Calculations with PET-OMAD-S, run in UPET, are used here to find the biaxial strain in the (001) plane that brings the in-plane stress of Ba2SrTi3O9 (P4mm) to -6.4 GPa within 0.7 GPa. The calculations can only be run at a fixed set of settings: -2.4, -1.2, +1.2 and +2.4 %.

To begin with, a calculation at +1.2 % yields 3.5 GPa. It is well established that more stretching needs more tensile stress. Given that the current value is too high, -1.2 % is the natural next choice, and it yields -3.5 GPa. A linear estimate puts the target at about -2.2 %. With -2.4 % as the closest available setting, the calculation returns -6.6 GPa. That is within the tolerance, so the search ends after three runs.